Among 12 crystals of two elements, we search for one with a maximum zone-centre phonon frequency without LO shift of 234.6 cm⁻¹, within 40.0 cm⁻¹, calculating each candidate in turn with HSE06+D3 in VASP.

The following table collects the mean nearest-neighbour distance of each candidate, as known from earlier calculations.

<table>
<tr><th>candidate</th><th>structure</th><th>mean nearest-neighbour distance (Å)</th></tr>
<tr><td>MoSe2</td><td>R3m</td><td>2.506</td></tr>
<tr><td>HgF</td><td>I4/mmm</td><td>2.143</td></tr>
<tr><td>AlS</td><td>P6_3/mmc</td><td>2.301</td></tr>
<tr><td>WS2</td><td>R3m</td><td>2.391</td></tr>
<tr><td>InSe</td><td>P6_3/mmc</td><td>2.639</td></tr>
<tr><td>InS</td><td>P6_3/mmc</td><td>2.515</td></tr>
<tr><td>HgO</td><td>Pnma</td><td>2.029</td></tr>
<tr><td>Te2C</td><td>Pnma</td><td>1.898</td></tr>
<tr><td>MoS2</td><td>P6_3/mmc</td><td>2.381</td></tr>
<tr><td>SO2</td><td>Aea2</td><td>1.423</td></tr>
<tr><td>Bi2Te3</td><td>R-3m</td><td>3.086</td></tr>
<tr><td>GaS</td><td>P6_3/mmc</td><td>2.327</td></tr>
</table>

The search draws on a trend in earlier results for crystals of two elements. Those with a larger mean nearest-neighbour distance mostly show a lower maximum zone-centre phonon frequency without LO shift. The first candidate is Te2C, and its maximum zone-centre phonon frequency without LO shift comes out at 1137.9 cm⁻¹. Too high. We turn to Bi2Te3, whose mean nearest-neighbour distance is larger at 3.086 Å, and obtain 148.3 cm⁻¹. Too low. We turn to InSe, whose mean nearest-neighbour distance is smaller at 2.639 Å, and obtain 229.7 cm⁻¹. With that, the search finds its crystal and ends.